### Adjusting biaxial strain in the (111) plane to reach a target maximum zone-centre phonon frequency without LO shift for LiF (rock salt)

Which biaxial strain in the (111) plane gives LiF (rock salt) a maximum zone-centre phonon frequency without LO shift of 302 cm⁻¹, within 1 cm⁻¹? Each run is a PBEsol calculation in VASP 6.6.1. Runs are limited to -0.5, 0, +0.5 and +1 %.

Initial setting +0.5 % gives 308 cm⁻¹.

The value is above the target, and the direction is not yet known. Second run at 0 % gives 315 cm⁻¹.

Drawing a straight line through the last two results gives about +0.93 %. +1 % is the nearest setting and yields 301 cm⁻¹.

That lies close enough to the target of 302 cm⁻¹, and the search stops here after three runs.